## Screening films that contain sodium by ionisation energy

Goal: find, among 9 films that contain sodium, a crystal whose ionisation energy is within 0.30 eV of 2.75 eV. The ionisation energy of each candidate is calculated separately with r2SCAN in GPAW.

Earlier calculations already provide the mean nearest-neighbour distance for each candidate. These values are:

```
candidate,crystal structure,film,mean nearest-neighbour distance (Å)
Na2TeO3(100),Pma2,5.3 Å,2.070
Na3Sb(0001),P6_3/mmc,4.8 Å,3.046
Na3Bi(0001),P6_3/mmc,9.6 Å,3.141
NaBiF4(11-20),R-3m,4.0 Å,2.191
NaCrS2(11-20),R-3m,5.3 Å,2.415
Na2S(111),antifluorite,11.3 Å,2.807
Na4SeS(101),P4/mmm,15.3 Å,2.845
NaBiF6(001),Fm-3m,4.3 Å,2.030
NaBF4(001),Cmcm,10.3 Å,1.548
```

The search draws on a trend seen earlier for films that contain sodium: a larger mean nearest-neighbour distance mostly comes with a lower ionisation energy.

For NaBiF4(11-20), the first candidate, the ionisation energy comes out at 6.95 eV. Since the value is above the target, the next candidate has a larger mean nearest-neighbour distance: Na3Sb(0001) at 3.046 Å, giving 2.80 eV. This value matches the target of 2.75 eV within the tolerance, so the search ends with this crystal.